Screening crystals of space group P3m1 that contain hydrogen for a chosen formation energy

The question is which of 8 crystals of space group P3m1 that contain hydrogen has a formation energy of −0.81 eV/atom within 0.02 eV/atom. To answer it, we calculate the formation energy with PET-OMat-S in UPET, taking the candidates one by one. Earlier calculations provide the mean nearest-neighbour distance for each of the candidates, and we collect these values in the table that follows.

| candidate | mean nearest-neighbour distance (Å) |
|---|---|
| MnMoH | 1.926 |
| GaCdGeH | 2.097 |
| BaGaGeH | 2.175 |
| SrGaGeH | 2.139 |
| Sr2PH | 2.721 |
| CaGaGeH | 2.105 |
| BaAlSiH | 2.158 |
| BaSiBH | 1.800 |

Among crystals of space group P3m1 that contain hydrogen, a larger mean nearest-neighbour distance has mostly gone together with a lower formation energy in earlier results. We use this trend to decide which candidate to try next.

1. Beginning with GaCdGeH, we find a formation energy of 0.25 eV/atom.
2. As the last result is too high, we pick Sr2PH, whose mean nearest-neighbour distance of 2.721 Å is larger, and find −0.81 eV/atom.

With this result inside the tolerance, we have found the crystal we were looking for.